## Finding the thickness of a film with (11-20) faces that gives Ti2O (CdI2 type) the density of states near the Fermi level I want

Which thickness of a film with (11-20) faces brings the density of states near the Fermi level of Ti2O (CdI2 type) to 0.99 states/eV per atom, within 0.01 states/eV per atom, can be answered with PBE calculations in SIESTA 5.4.2, and that is what was done here. The choice is restricted to 4.5, 6, 7.4 and 8.9 Å, since those are the only settings at which runs can be made.

Starting at 7.4 Å, the calculation yields 0.89 states/eV per atom.

That is too low, and since a single run does not show which way to go, a second run was made at 4.5 Å, giving 1.04 states/eV per atom.

The target is bracketed by the runs at 4.5 Å and 7.4 Å. Trying 6 Å, which lies between the two, gives 1.00 states/eV per atom.

That meets the target within the tolerance, so we can stop here.